**Finding the biaxial strain in the (001) plane that gives CdAg2 (Immm) a target volume per atom**

The task was to determine at which biaxial strain in the (001) plane CdAg2 (Immm) has a volume per atom of 19.4 Å³ to within 0.1 Å³. I answered it with PBE runs in VASP 6.6.1. The available settings are limited to -2.4, -1.2, 0, +1.2 and +2.4 %, and I have no runs at any other value.

I began with a run at -1.2 %, which gave 18.7 Å³. At this point the result is too low. I know that stretching a crystal usually gives it more volume, so the next setting to try is 0 %. It gave 18.9 Å³. The linear estimate from the two latest runs is +3.0 %. Taking the nearest setting, +2.4 %, I obtained 19.4 Å³. The result lies within the tolerance of the target, so no further runs are needed.